**Matching a target density of states near the Fermi level within crystals of space group P4/mmm**

This brief looks among 13 crystals of space group P4/mmm for one with a density of states near the Fermi level of 0.7 states/eV per atom, with a tolerance of 0.1 states/eV per atom. Runs use PBE in CP2K 2026.2, one candidate at a time. The geometries come from an earlier relaxation with PBEsol. The mean atomic mass is already known for each candidate, as listed below.

| candidate | mean atomic mass (u) |
|---|---|
| SrNiCO2 | 38.06 |
| MnCo2Ni2W5 | 120.94 |
| MnPd | 80.68 |
| Fe2CoPd | 69.26 |
| Cd6PtRuC2 | 99.46 |
| Sr2HfRuO6 | 55.08 |
| MnFePt6 | 160.16 |
| YTiAl2O6 | 28.67 |
| CoCuMo2 | 78.59 |
| Ti2MnCo | 52.40 |
| ZrNbCN | 52.54 |
| ZrAlSiC | 39.58 |
| Ti2Ta2NbNi5 | 84.40 |

Earlier results for crystals of space group P4/mmm show that those with a higher mean atomic mass mostly have a higher density of states near the Fermi level. I use this to guide the choice.

I start with MnPd, which gives 0.4 states/eV per atom.

That is too low, so I turn to a crystal with a higher mean atomic mass: MnCo2Ni2W5, at 120.94 u. It gives 1.2 states/eV per atom.

From a straight line through the two latest results, the target lies near a mean atomic mass of 95.78 u. Cd6PtRuC2, with 99.46 u, is closest and gives 0.6 states/eV per atom.

This is the crystal I was looking for, so the search ends here.